Search among 11 sheets that contain bromine for one with an electron affinity of 4.52 eV, with a tolerance of 0.05 eV. The electron affinity of each candidate is calculated in turn, with PBEsol in the unnamed code.

From earlier runs, the mean nearest-neighbour distance of each candidate is as follows.

```
candidate    mean nearest-neighbour distance (Å)
CdPb2Br6                                   2.834
CrIBr2                                     2.531
Sn2BrN                                     2.367
Ge2BrN                                     2.160
Cr2BrClO2                                  2.102
Cd2PbBr6                                   2.805
Pb2BrN                                     2.445
BiSbBr2O2                                  2.524
MgZnBr4                                    2.619
CrBr3                                      2.478
Mg2Zn2Br7Cl                                2.574
```

Guiding the choice: in earlier results for sheets that contain bromine, those with a larger mean nearest-neighbour distance mostly had a smaller electron affinity.

For Pb2BrN, the first candidate, the calculated electron affinity is 4.77 eV.

Above target, so the next pick is CrIBr2, whose mean nearest-neighbour distance, 2.531 Å, is larger. Result: 4.52 eV.

Close enough to 4.52 eV. This crystal is the one, found after two runs.